# Screening crystals that contain niobium for a target formation energy

Which of 13 crystals that contain niobium has a formation energy of -0.43 eV/atom, within 0.08 eV/atom? The formation energy is calculated for one candidate at a time with PBEsol in SIESTA.

The following values of mean nearest-neighbour distance come from earlier calculations on the candidates.

```
candidate           mean nearest-neighbour distance (Å)
TaNb2C3 (Immm)                                   2.2201
TiTaNbAl9 (Fmm2)                                 2.6952
Ca4ScNbSe8 (C2/m)                                2.6667
Hf3NbC4 (Pm-3m)                                  2.2849
RbKNb2O6 (I4mm)                                  2.1107
TaNbAs2 (Imm2)                                   2.6080
KNaNb2Se6 (Pmm2)                                 2.5908
KLiNb2O6 (R3)                                    1.9982
ZrNb3N4 (Pm-3m)                                  2.2182
ScNbSi4 (F222)                                   2.5918
Sr2NbSnO6 (P4/mmm)                               2.1901
TaNb2WP4 (Amm2)                                  2.4876
NbP2 (C2/m)                                      2.4548
```

Earlier results for crystals that contain niobium show that those with a larger mean nearest-neighbour distance mostly have a higher formation energy. This guides the choice of the next candidate. First, TaNb2WP4 is calculated. Its formation energy is -0.94 eV/atom. Too low, so TaNbAs2 is tried next, with a larger mean nearest-neighbour distance of 2.6080 Å. Its result is -0.64 eV/atom. On a straight line through the two latest results, the target corresponds to a mean nearest-neighbour distance near 2.6923 Å. Next is TiTaNbAl9, the closest of those left at 2.6952 Å. It gives -0.39 eV/atom. With this result the target is met, and the search among the crystals is complete.